Our goal here: a mean nearest-neighbour distance of 2.6226 Å for ZrSiS (P4/nmm), within 0.0010 Å, by choosing the right strain along [100] under uniaxial stress. All runs are done with PET-MAD-S 1.6 in UPET 0.3.1. Runs can only be done at the following settings: -0.8, 0, +0.8 and +1.6 %.

We start at 0 % and get 2.6122 Å. The result so far is too low. Since stretching a crystal usually moves its atoms apart, the next run uses +1.6 %, which gives 2.6248 Å. With the target between the results at 0 % and +1.6 %, the next setting is +0.8 %, which gives 2.6186 Å. The target of 2.6226 Å lies between the results for the neighbouring settings +0.8 % and +1.6 %, but neither result is within the tolerance. The closer of the two is +1.6 %, with 2.6248 Å. A straight line between the two results reaches 2.6226 Å at about +1.32 %.